## Elastic constant C44 among crystals of space group I4/mmm that contain germanium

We seek, among 12 crystals of space group I4/mmm that contain germanium, a crystal whose elastic constant C44 is 49.5 GPa to within 2.0 GPa. Each candidate is calculated in turn using MACE-MPA-0 in MACE.

For each candidate, the formation energy from earlier calculations is:

```
candidate,formation energy (eV/atom)
Sc2Ga4FeGe2,-0.45
Sc2Al4FeGe2,-0.54
TiTaGe,-0.47
Sc2Zn4FeGe2,-0.29
Ru2Ge3,-0.08
SrGe4,-0.21
HoOs2Ge2,-0.39
Ir2Si2Ge,-0.35
Co2Si2Ge,-0.11
Sc2FeGe2Sn4,-0.15
TiVGe,-0.57
Ge3Te2S,-0.09
```

The choice is guided by a trend seen in earlier results for crystals of space group I4/mmm that contain germanium: a higher formation energy mostly comes with a lower elastic constant C44. The first run concerns Ge3Te2S and gives 16.3 GPa. The result falls short of the target. We therefore choose Ir2Si2Ge, whose formation energy is lower (−0.35 eV/atom), and obtain 37.7 GPa. Linear estimate from the last two points: a formation energy of about −0.49 eV/atom. The closest remaining candidate is TiTaGe, at −0.47 eV/atom, which gives 71.3 GPa. From the last two results, a linear estimate gives a formation energy of roughly −0.39 eV/atom. Among the candidates left, HoOs2Ge2 is nearest with −0.39 eV/atom. The result is 49.2 GPa. Since this agrees with the target 49.5 GPa, the crystal sought has been found.